We looked for the pressure at which TiSiO4 (F-43m) has an effective electron mass of 3.32 mₑ, to within 0.02 mₑ, using PBE in Quantum ESPRESSO. Structure relaxation had been done in advance, with PBEsol. Only the settings 0, 1.5, 3 and 6 GPa were available for the runs.

The search began at 0 GPa. The result was 3.66 mₑ.

After the first run at the end of the range gave too high a value, the only settings left were on one side of it. We ran 1.5 GPa next. The result was 3.59 mₑ.

A linear estimate from the last two runs gave about 7.3 GPa. At 6 GPa, the nearest available setting, the result was 3.31 mₑ.

With that, the target was met and the search was closed.